Search among crystals that contain zirconium for a crystal with a set formation energy

The question addressed is which of 10 crystals that contain zirconium has a formation energy of -2.577 eV/atom, within 0.100 eV/atom. The formation energy is calculated one candidate at a time with r2SCAN in GPAW 26.7.0.

The mean atomic mass of each candidate is already known and is listed below.

```
candidate       structure  mean atomic mass (u)
ZrHfTa2Si4           Pmm2                 92.99
Zr3HfO8              Amm2                 48.35
Zr2Hf4CN5              Cm                 81.54
ZrCoP        half-Heusler                 60.38
ZrGeO4             I4_1/a                 37.98
Zr3C               P6_322                 71.42
ZrHfRu4Si4         P4/mmm                 78.63
Zr2Ru3MoSi3          Amm2                 73.98
Y2Zr2O7             Fd-3m                 42.93
ZrHf2GeO8           I-42m                 54.07
```

The selection is guided by a trend seen in earlier results for crystals that contain zirconium: where the mean atomic mass is higher, the formation energy is mostly higher as well. A first calculation was made for Zr2Ru3MoSi3, giving -0.789 eV/atom. That is too high, so the next candidate should have a lower mean atomic mass: Zr3HfO8, with a mean atomic mass of 48.35 u. It gives -3.745 eV/atom. From a straight line through the last two points, the target is expected at a mean atomic mass of about 58.48 u. The run was made for ZrCoP, whose mean atomic mass of 60.38 u is closest, giving -1.016 eV/atom. According to a straight line through the last two results, a mean atomic mass of about 53.50 u is needed. The nearest remaining candidate, ZrHf2GeO8 (54.07 u), gave -3.289 eV/atom. At this stage the search is considered complete, with no crystal found. The results so far, read together with the search rule, point to a mean atomic mass between 54.07 u and 60.38 u. No untried candidate is located in that range. Of all the results, the one for ZrHf2GeO8 came closest, at -3.289 eV/atom. The total effort amounted to four runs.